**Picking one of the crystals of space group P4mm by its formation energy**

Task: which of 10 crystals of space group P4mm has a formation energy of -0.4791 eV/atom, within 0.0700 eV/atom? We calculate the formation energy with rVV10 in the unnamed plane-wave code, one candidate at a time. The mean atomic mass of each candidate is already known. It is listed below.

```
candidate   mean atomic mass (u)
ZnCdO2                      52.4
GeSnTe2                    111.6
BaSnO2                      72.0
GeSnO2                      55.8
CdAg2SnO4                   63.9
MgCd3Cu2O6                  48.7
Cd3Sn5O8                    66.2
SrSnO2                      59.6
CdPbSe2                    119.4
GePbSe2                    109.4
```

Which candidate comes next? For crystals of space group P4mm, earlier results help. A higher mean atomic mass there mostly means a higher formation energy.

For BaSnO2, the first candidate, the formation energy is -2.0924 eV/atom. This falls short. We try GeSnTe2, with a higher mean atomic mass of 111.6 u. It gives 0.0238 eV/atom. A straight line through the last two results reaches the target at a mean atomic mass of about 102.2 u. The nearest remaining candidate is GePbSe2, with 109.4 u. We get -0.2210 eV/atom. We made three runs toward the target of -0.4791 eV/atom. None of them found the wanted crystal. By the search rule and these results, its mean atomic mass should be between 72.0 u and 109.4 u. There is no untried candidate in this range. The closest was GePbSe2, with -0.2210 eV/atom.